Among 12 crystals of space group P2, which one has a band gap of 3.69 eV, to within 0.10 eV? Candidates are calculated one after the other with PBEsol in Quantum ESPRESSO. The following table gives the mean nearest-neighbour distance of each candidate, taken from previous calculations.

| candidate | mean nearest-neighbour distance (Å) |
|---|---|
| ZrTiTaSi6 | 2.5797 |
| Nb2GaInO8 | 1.9350 |
| AlCuW2O8 | 1.8763 |
| TaNbTe4Se4 | 2.7003 |
| InCuW2O8 | 1.8995 |
| MgZnW2O8 | 1.8789 |
| Cu4SeSO2 | 2.0379 |
| ZnCuW2O8 | 1.8755 |
| ZnCdWMoO8 | 1.8820 |
| GaCuW2O8 | 1.8890 |
| HfTiWSi6 | 2.5465 |
| Si3SnO8 | 1.7837 |

Earlier results for crystals of space group P2 show that those with a larger mean nearest-neighbour distance mostly have a smaller band gap. This relation is used to guide the choice of candidates.

For TaNbTe4Se4, the first crystal considered, the calculation gives 0.00 eV. Being below the target, this result points to a crystal with a smaller mean nearest-neighbour distance. ZnCuW2O8, whose mean nearest-neighbour distance is 1.8755 Å, gives 0.00 eV. As the result is too low, a candidate with a smaller mean nearest-neighbour distance is taken next. For Si3SnO8 (1.7837 Å), the calculation gives 3.75 eV. This crystal meets the criterion, and no further candidates need to be examined.